Here the search is over 11 crystals that contain indium for a minimum direct gap of 1.527 eV, allowing 0.100 eV. The calculations are done one at a time with G0W0@PBE in VASP. Before these calculations, the structures had been relaxed with a different method, PBEsol.

The table below lists the mean atomic mass of each candidate, which is known in advance.

| candidate | structure | mean atomic mass (u) |
|---|---|---|
| GaInS2 | Pmn2_1 | 62.2 |
| KInBrCl | P4mm | 67.3 |
| AlGaInAs3 | Imm2 | 72.7 |
| AlInP2 | Cm | 50.9 |
| AlGa4InN6 | P3m1 | 42.1 |
| Al5InAs6 | Cm | 58.3 |
| Al3InSbAs3 | Cm | 67.8 |
| Al3InO6 | R-3 | 29.2 |
| In3BN4 | Pm | 51.4 |
| AlGaIn2As4 | Cm | 78.3 |
| AlGaIn2Te6 | P1 | 109.2 |

Earlier results show that, for crystals that contain indium, those with a higher mean atomic mass mostly have a smaller minimum direct gap. The choice of candidates follows this.

The first candidate is Al5InAs6, with a minimum direct gap of 2.157 eV. That is too high, so the next candidate should have a higher mean atomic mass: Al3InSbAs3, with 67.8 u. It gives 1.506 eV. With 1.506 eV, Al3InSbAs3 is within tolerance, and the search stops after two runs.